Candidate by candidate, SevenNet-l3i5 calculations in SevenNet test 15 crystals of space group Pm for a minimum optical phonon frequency within 3.0 cm⁻¹ of 54.7 cm⁻¹. Each candidate's bulk modulus comes from earlier calculations and appears in the table below.

\begin{tabular}{lr}
\hline
candidate & bulk modulus (GPa) \\
\hline
Al3BiO6 & 71.7 \\
Ni6Ru2Si3Ge & 185.1 \\
Cu4BiAs3S4 & 55.5 \\
Co3Ru3WMo & 273.3 \\
Co3Ni5Si8 & 173.2 \\
In2AsP & 52.0 \\
Zr2CoCu & 114.6 \\
Ni3IrSi4 & 179.2 \\
Ti7NiSi8 & 153.7 \\
BaCaHf2O6 & 143.3 \\
AlGaSb2N4 & 74.8 \\
PtIr3SiGe3 & 172.8 \\
Li2Zn2GaSb & 38.4 \\
Co2NiPd3Si3 & 181.2 \\
PdPt2RuSi4 & 158.5 \\
\hline
\end{tabular}

Earlier results for crystals of space group Pm show that those with a higher bulk modulus mostly have a higher minimum optical phonon frequency as well. This trend guides the choice of candidates.

Cu4BiAs3S4 goes first, with a minimum optical phonon frequency of 27.9 cm⁻¹.

The result falls short. The next candidate, BaCaHf2O6, has a higher bulk modulus of 143.3 GPa and yields 55.0 cm⁻¹.

This is the crystal the search is after, found after two runs.